# Determination of the strain along [001] under uniaxial stress at which InPS4 (I-4) attains a given uniaxial stress

For InPS4 (I-4), the uniaxial stress depends on the strain along [001] under uniaxial stress. The aim is to find the setting that gives −0.258 GPa within a tolerance of 0.030 GPa, and PET-OMAD-S calculations in UPET 0.3.1 are used for this. It is assumed that runs are possible at -3, -1.5, +1.5 and +3 % and at no other settings.

A first run is made at +3 %, and a value of 0.417 GPa is obtained. It is known that more stretching needs more tensile stress. With the current value too high, the setting is therefore moved to +1.5 %, and 0.206 GPa is obtained. A straight-line estimate from the last two runs gives approximately −1.8 %. The nearest possible setting, −1.5 %, is taken, and a value of −0.155 GPa results. Drawing a straight line through the two most recent results places the target at about −2.4 %. The calculation is carried out at −3 %, the setting closest to this, giving −0.279 GPa. This value is accepted, as it lies within the tolerance of the target.